MACE-MPA-0 calculations in MACE are used to find at which strain along [0001] under uniaxial stress the uniaxial stress of NbMo2N3 (P-6) equals 3.5 GPa, within 0.4 GPa. The accessible settings are limited to -1.5, -0.75, +0.75 and +1.5 %, and no intermediate values can be run.

Starting at −1.5 %, the result is −3.8 GPa. So far the result is too low, and more stretching needs more tensile stress. This points to +0.75 % as the next setting, which yields 1.8 GPa. From a linear estimate through the last two runs, the target lies near +1.43 %. The run at +1.5 %, the closest available, gives 3.5 GPa. The search is complete, since this value is within the tolerance.